This section locates the strain along [010] under uniaxial stress at which the calculated mean nearest-neighbour distance of B4PN3 (Pmm2) equals 1.634 Å, within 0.001 Å. All runs use PBEsol in VASP 6.6.1. Only the settings 0, +1.2, +2.4 and +3.6 % are admissible for the calculations.

At 0 %, the initial calculation yields 1.628 Å. The value obtained so far is too low. It is known that stretching a crystal usually moves its atoms apart, so the search moves to +2.4 % and obtains 1.639 Å.

A linear estimate from the last two points places the target near +1.3 %. We run the closest setting, +1.2 %, and obtain 1.634 Å. The result is close enough to the target of 1.634 Å, so no further runs are needed.